Our aim is a volume per atom of 24.7 Å³ for In (I4/mmm), within 0.4 Å³. The setting to vary is the share of In replaced by Al, and each run is a PBEsol calculation in VASP 6.6.1. Runs can be done at 0, 25, 50, 75 and 100 %, but not at any setting in between or beyond.

The first run, at 50 %, gives 21.2 Å³. The value is below the target, but one run alone cannot tell us which way to move. A second run at 100 % gives 16.2 Å³. From a straight line through the two latest results, the target should be reached at about 15 %. Running at 25 %, the nearest option, gives 23.5 Å³. That moved in the right direction without getting there, so we go on to 0 % and get 25.5 Å³. We stop here without a hit. The results for 0 % and 25 % bracket 24.7 Å³, and no setting lies between these two. Neither is within the tolerance. The closer one is 0 %, giving 25.5 Å³, and a straight-line estimate puts the target at about 10 %.